Screening films that contain aluminium by surface energy

Here is the search for a surface energy of 1.90 J/m², within 0.02 J/m², among 10 films that contain aluminium. The surface energy was calculated for one candidate at a time, with EAM in LAMMPS.

Earlier calculations already give us the mean nearest-neighbour distance for every candidate, listed here:

| candidate | crystal structure | film | mean nearest-neighbour distance (Å) |
|---|---|---|---|
| TiAl4Cu(010) | Amm2 | 5.9 Å | 2.7450 |
| AlCu(100) | C2/m | 10.8 Å | 2.4818 |
| AlCu4(0001) | R-3m | 10.4 Å | 2.5367 |
| TiAl4(11-20) | R-3m | 4.4 Å | 2.7361 |
| Al4Ag3(100) | C2/m | 17.2 Å | 2.8265 |
| TiAl(110) | P4/mmm | 10.0 Å | 2.8074 |
| Al7Cu(110) | Pmmm | 11.4 Å | 2.7594 |
| AlNi(110) | CsCl type | 12.0 Å | 2.4424 |
| Al2NiAg(11-20) | R3m | 5.7 Å | 2.5916 |
| Al2CuAg2(001) | Immm | 6.8 Å | 2.6908 |

For films that contain aluminium, previous results suggest that where the mean nearest-neighbour distance is larger, the surface energy is mostly lower. I let that guide the search.

The first candidate was Al7Cu(110), with a surface energy of 1.00 J/m².

Being below the target, this pointed towards a smaller mean nearest-neighbour distance, so I took AlNi(110) next, with a mean nearest-neighbour distance of 2.4424 Å, and got 1.89 J/m².

This crystal fits the target, so no further candidates needed checking.